Which of the crystals that contain copper has the wanted maximum zone-centre phonon frequency without LO shift?

Using SevenNet-l3i5 in SevenNet, we calculate the maximum zone-centre phonon frequency without LO shift of 15 crystals that contain copper one at a time until one comes to 1031.4 cm⁻¹, within 20.0 cm⁻¹. The mean atomic mass needs no new calculation. The values for all candidates are these:

<table>
<tr><th>candidate</th><th>structure</th><th>mean atomic mass (u)</th></tr>
<tr><td>AlCu6Sn</td><td>Pmm2</td><td>65.9</td></tr>
<tr><td>CdCu2SiO4</td><td>P-3m1</td><td>41.4</td></tr>
<tr><td>YCu4Au</td><td>F-43m</td><td>90.0</td></tr>
<tr><td>CuScO2</td><td>R3m</td><td>35.1</td></tr>
<tr><td>TiCu</td><td>CsCl type</td><td>55.7</td></tr>
<tr><td>CoCu2Au</td><td>F-43m</td><td>95.7</td></tr>
<tr><td>Co2Cu3</td><td>R-3m</td><td>61.7</td></tr>
<tr><td>ZnCuAs</td><td>half-Heusler</td><td>67.9</td></tr>
<tr><td>Cu2SiO3</td><td>Cmc2_1</td><td>33.9</td></tr>
<tr><td>CuRu3</td><td>P4/mmm</td><td>91.7</td></tr>
<tr><td>K2CuBiCl6</td><td>Fm-3m</td><td>56.3</td></tr>
<tr><td>BaSrCuP2</td><td>Cmc2_1</td><td>70.1</td></tr>
<tr><td>ZnCuO2</td><td>P4/mmm</td><td>40.2</td></tr>
<tr><td>Cu3Ag2Se4</td><td>P-43m</td><td>80.3</td></tr>
<tr><td>Ta2Al8NiCu</td><td>P4/mmm</td><td>58.3</td></tr>
</table>

Earlier results for crystals that contain copper show that those with a higher mean atomic mass mostly have a lower maximum zone-centre phonon frequency without LO shift, and we use this to guide the choice. Our first choice is ZnCuO2. Its maximum zone-centre phonon frequency without LO shift is 706.6 cm⁻¹. Too low, so we move to a lower mean atomic mass and try Cu2SiO3 (33.9 u). Its result is 1021.4 cm⁻¹. With this result inside the tolerance, the search has found its crystal after two runs.